The task: find one of 11 crystals of space group P-3m1 whose maximum zone-centre phonon frequency without LO shift is 378 cm⁻¹, within 20 cm⁻¹. We calculate candidates one by one with PBEsol in VASP.

The table below shows the volume per atom for each candidate, taken from earlier calculations.

| candidate | volume per atom (Å³) |
|---|---|
| TiNbC2 | 11.1 |
| LiGaS2 | 16.1 |
| Cu3Bi2 | 19.7 |
| SrSn2P2 | 26.2 |
| CsAu3O2 | 25.4 |
| NiAgSn2 | 19.3 |
| ZnBe2N2 | 7.7 |
| Ni2Pt | 12.3 |
| GaInCu2O4 | 12.3 |
| Ca2MgO3 | 12.2 |
| InAg | 20.5 |

Earlier data on crystals of space group P-3m1 show a trend. Those with a larger volume per atom mostly have a lower maximum zone-centre phonon frequency without LO shift. We let this trend guide the search.

First we calculate ZnBe2N2. We get 699 cm⁻¹. This is too high. So we pick a crystal with a larger volume per atom: NiAgSn2, with 19.3 Å³. It gives 216 cm⁻¹. The linear estimate gives a volume per atom of about 15.4 Å³. Of the crystals left, LiGaS2 lies nearest, at 16.1 Å³. We get 370 cm⁻¹. This is the crystal we are looking for, so the search ends.